At which strain along [001] under uniaxial stress would the volume per atom of WMo2 (Fmmm) come to 15.92 Å³, within 0.01 Å³? We answered this with PET-OMat-S runs in UPET 0.3.1. Only the settings -2, -1, 0, +1 and +2 % were accessible to the calculations.

Starting at +2 %, we obtained 16.05 Å³.

The result so far was too high. It is known that stretching a crystal usually gives it more volume, so 0 % was chosen next and gave 15.92 Å³. This met the target of 15.92 Å³ within the tolerance after two runs in total.